Matching a chosen volume per atom within crystals with the zinc-blende structure

Aim: among 11 crystals with the zinc-blende structure, find one with a volume per atom of 23.0 Å³, within 0.7 Å³. Candidates are calculated one by one with PBEsol in VASP 6.6.1.

The mean atomic mass of each candidate is already known and is listed below.

| candidate | mean atomic mass (u) |
|---|---|
| SbP | 76 |
| SmS | 91 |
| CdS | 72 |
| TiB | 29 |
| BeTe | 68 |
| BAs | 43 |
| HgSe | 140 |
| MoS | 64 |
| GeS | 52 |
| BiS | 121 |
| MnAs | 65 |

Among crystals with the zinc-blende structure, a higher mean atomic mass has mostly gone with a larger volume per atom in earlier results. The search uses this as a guide, within crystals with the zinc-blende structure.

First candidate: SmS. It gives 32.0 Å³. Since the value is too high, BAs is chosen for its lower mean atomic mass of 43 u. Its result is 13.6 Å³. A straight line through the last two results puts the target at a mean atomic mass of about 68 u. Of those left, BeTe comes nearest (68 u) and gives 22.1 Å³. On a linear estimate the target needs a mean atomic mass of about 71 u. Among the remaining candidates, CdS is closest at 72 u. Its result is 24.9 Å³. Nothing suitable turned up in four runs. The guiding rule, applied to the results to date, places the mean atomic mass between 68 u and 72 u. No untested candidate lies in that interval. The closest value was that of BeTe, at 22.1 Å³.